# K4Cd2CS2 (P4/mmm): density as a function of pressure

The aim was to find the pressure at which the density of K4Cd2CS2 (P4/mmm) reached 3.20 g/cm³, within 0.01 g/cm³. This was determined by calculations with r2SCAN in the unnamed code. No settings other than 0, 0.5, 1, 1.5 and 2 GPa could be used for the runs.

The initial setting was 0 GPa, for which 3.13 g/cm³ was obtained. The current value was too low, and because pressure raises the density, the search turned to the side this implied. At 1 GPa the result was 3.27 g/cm³. A straight line through the last two results reached the target at about 0.50 GPa. The nearest available setting was 0.5 GPa, which gave 3.20 g/cm³. As this was within the tolerance, the search stopped at that point.